The goal is a mean nearest-neighbour distance of 1.9435 Å for Fe2NiB3 (Cmcm), with a tolerance of 0.0020 Å, and the setting we vary is the biaxial strain in the (001) plane. Each run is a PBE calculation in the unnamed plane-wave code. We can only run the calculation at a fixed set of settings, namely -4.5, -3, -1.5 and 0 %.

We start at 0 % and get 1.9640 Å.
The value so far is too high. We know that stretching a crystal usually moves its atoms apart, so the next setting should lie on the side that corrects this. That points to -1.5 %, which gives 1.9531 Å.
If we draw a straight line through the last two runs, it reaches the target at about -2.8 %. The nearest setting we can use is -3 %, and that gives 1.9423 Å.
Since this is within the tolerance of the target value, there is no need for another run.